Finding the biaxial strain in the (111) plane that gives Mg3NF3 (Pm-3m) the right density

At what biaxial strain in the (111) plane does Mg3NF3 (Pm-3m) arrive at a density of 3.18 g/cm³, give or take 0.01 g/cm³? The search below answers this with PBEsol calculations in VASP 6.6.1. Runs are available at -1.2, 0, +1.2 and +2.4 % and at no other settings.

At 0 %, the opening run comes out at 3.20 g/cm³.

So far the result is too high. Physics offers a guide here: stretching a crystal usually lowers its density. Following that hint, the next run uses +1.2 % and yields 3.14 g/cm³.

Settings 0 % and +1.2 % sit next to each other in the available range, and the target of 3.18 g/cm³ falls between their results. Neither is close enough to count, however. The best that can be offered is 0 %, which gives 3.20 g/cm³, together with a linear estimate of about +0.4 % for where the target would be reached.